I wanted to find the strain along [11-20] under uniaxial stress at which AlGaIn2N4 (P3m1) has a volume per atom of 13.68 Å³, give or take 0.01 Å³, and used SevenNet-l3i5 in SevenNet to get there. For this I'm restricted to runs at -1.6, -0.8, 0, +0.8 and +1.6 %.

At 0 % the first calculation gives 13.59 Å³. The result so far is too low, and stretching a crystal usually gives it more volume. That points to +1.6 %, and the run there gave 13.68 Å³. That meets the target within the tolerance, after two runs.